Here the question was which of 11 crystals that contain aluminium reaches a formation energy of -0.4668 eV/atom, to within 0.1000 eV/atom. The candidates were done one after another with LDA in VASP 6.6.1.

From earlier calculations, the volume per atom of each candidate is already known:

```
candidate   structure  volume per atom (Å³)
ThAl3        P6_3/mmc                 20.46
YAl3O6             R3                  9.38
Al2Ga2PN3       I-42m                 12.63
NbAlN2          P-3m1                  9.35
La2ScAlO6       P-6m2                 13.77
Zn2AlAgO4       I-42m                 11.70
AlIn5Sb5P          Cm                 31.24
AlGa2AsP4       P-4m2                 20.84
Al3Ga2Sb5         R3m                 28.40
AlIn2Sb2As       Imm2                 29.62
Al2InAsP2        P3m1                 22.42
```

For crystals that contain aluminium, earlier results suggest a trend: the volume per atom and the formation energy tend to rise together, so those with a larger volume per atom mostly have a higher formation energy. This guides which one to pick.

The search begins with AlIn5Sb5P. Its formation energy is -0.0892 eV/atom. Too high, so the next choice is a crystal whose volume per atom is smaller. That is Al3Ga2Sb5, at 28.40 Å³, and it comes out at -0.1285 eV/atom. The result is above the target. I therefore moved to a crystal with a smaller volume per atom, namely AlGa2AsP4 (20.84 Å³), which gives -0.1575 eV/atom. The value is too high. Going to a smaller volume per atom leads to ThAl3 at 20.46 Å³, which gives -0.3911 eV/atom. This crystal is the answer, since its result is within the tolerance of the target.